Which of 12 crystals of two elements has a shear modulus of 162 GPa, within 5 GPa? I calculate the shear modulus candidate by candidate with LDA in the unnamed plane-wave code.

Known values of the formation energy, from earlier calculations, for each candidate:

| candidate | structure | formation energy (eV/atom) |
|---|---|---|
| IrO2 | Pa-3 | -1.10 |
| TiO2 | C2/m | -3.40 |
| LiPd7 | Fm-3m | -0.17 |
| Sc4C3 | R-3m | -0.34 |
| NbPt3 | Cu3Au type | -0.55 |
| WGe2 | I4/mmm | -0.03 |
| GeSn | zinc blende | 0.03 |
| WMo | CsCl type | -0.01 |
| AuPt | CsCl type | 0.12 |
| Si7Ge3 | Cm | 0.01 |
| RuSi | CsCl type | -0.70 |
| SiGe | zinc blende | 0.01 |

For crystals of two elements, earlier results show the formation energy and the shear modulus mostly moving in opposite directions: a higher formation energy, a lower shear modulus. I choose the candidates with this in mind.

1. The first candidate is SiGe, which gives 60 GPa.
2. Since the result falls short of the target, I choose IrO2, with a lower formation energy of -1.10 eV/atom. It yields 162 GPa.

With this crystal the target is met, and I end the search after two runs.